We seek the thickness of a hydrogen-capped film with (10-10) faces at which SiC (wurtzite) has an electron affinity of 1.867 eV, within 0.040 eV. The calculations use HSE06@PBE in GPAW 26.7.0. The geometry of each crystal was first relaxed with LDA. Only the following settings can be computed: 5.3, 8, 10.6 and 13.3 Å.

A run at 13.3 Å comes first. It returns 1.998 eV. An extreme setting was tried first. The value there is too high. Only one direction is left open. Setting 8 Å is run next. It yields 1.662 eV.

The target lies between the results at 8 Å and 13.3 Å. So the next run is at 10.6 Å, between them. It gives 1.874 eV. That lies within the tolerance. The search took three runs.